Crystals that contain phosphorus screened for a prescribed mean nearest-neighbour distance

The aim is to identify which of 14 crystals that contain phosphorus has a mean nearest-neighbour distance of 2.808 Å within 0.050 Å. Candidates are calculated one after another with r2SCAN+D3(BJ) in VASP. The mean atomic mass of each candidate is already known and is listed in the following table.

| candidate | structure | mean atomic mass (u) |
|---|---|---|
| AlB2P3 | P-3m1 | 23.59 |
| KAg2PS4 | I-42m | 51.76 |
| Ba2AuP | Heusler | 125.65 |
| SnPbP2 | P3m1 | 96.96 |
| Zn2PF | P-6m2 | 45.18 |
| GaB5PN5 | P3m1 | 18.73 |
| InB5P2N4 | Amm2 | 23.90 |
| Ca3Ag3BiP2 | P-6 | 79.42 |
| AlBP2 | P3m1 | 24.93 |
| BPO4 | I-4 | 17.63 |
| Al2GaInP4 | P3m1 | 45.30 |
| PI3 | P6_3 | 102.92 |
| PCl3 | P6_3 | 34.33 |
| NaAg2PS4 | I-42m | 49.74 |

In earlier results for crystals that contain phosphorus, the mean nearest-neighbour distance is mostly larger when the mean atomic mass is higher. The selection of candidates is based on this.

A first calculation is made for Ba2AuP, yielding 3.385 Å. The last result exceeds the target. A candidate with a lower mean atomic mass is therefore calculated: Ca3Ag3BiP2 (79.42 u), which yields 2.805 Å. This is within the tolerance around the target of 2.808 Å, so this crystal is the one sought. The search is ended after two runs.